### Search over pressure for a target mean nearest-neighbour distance of CaS (rock salt)

This section determines the pressure for which CaS (rock salt) has a mean nearest-neighbour distance of 2.7868 Å, with a tolerance of 0.0020 Å. The calculations were done with UPET 0.3.1 at the PET-OMAD-S level. Calculations are available only at the following settings: 0, 1, 2 and 3 GPa.

The first run, at 0 GPa, gives 2.8165 Å. Pressure usually brings the atoms closer together, and the value so far is too high. The next run accordingly uses 1 GPa and yields 2.8015 Å. A straight line through the last two runs reaches the target at about 2.0 GPa. The nearest available setting is 2 GPa, which gives 2.7866 Å. This meets the target of 2.7868 Å within the tolerance, and the search stops here.

All runs are summarised below in the order of execution.

| pressure (GPa) | mean nearest-neighbour distance (Å) |
|---|---|
| 0 | 2.8165 |
| 1 | 2.8015 |
| 2 | 2.7866 |